Selection among crystals that contain niobium by density of states near the Fermi level

Among 12 crystals that contain niobium, one with a density of states near the Fermi level of 0.653 states/eV per atom to within 0.020 states/eV per atom is sought. Candidates are calculated one after another, using PBEsol in CP2K. For each candidate, the volume per atom from earlier calculations is given in the following table.

```
candidate   structure  volume per atom (Å³)
TaNb2PdSi4         Pm                  15.2
TaNbSiC           R3m                  13.9
NbBiO2           R-3m                  17.8
ZrNbN2         P4/mmm                  11.3
NbWSi3Ge           Cm                  14.5
Nb2Ag            Fmmm                  17.3
TaNbN2          P-6m2                  10.5
Hf2TaNbSi4       Pmmm                  16.3
TiNbC2         P4/mmm                  10.5
CaNb2PbO6        Amm2                  12.9
TaNbW2        Heusler                  16.5
NbCo2Mo          Cmmm                  13.0
```

The selection relies on a trend seen in earlier results for crystals that contain niobium: a larger volume per atom mostly accompanies a higher density of states near the Fermi level.

The first calculation, for Hf2TaNbSi4, gives 0.462 states/eV per atom. The result is too low. The next candidate therefore has a larger volume per atom: NbBiO2, at 17.8 Å³, which gives 0.748 states/eV per atom. A linear estimate from the last two results puts the target near a volume per atom of 17.3 Å³. The nearest remaining candidate is Nb2Ag (17.3 Å³), which yields 0.651 states/eV per atom. This lies within the tolerance, which identifies this crystal as the one sought.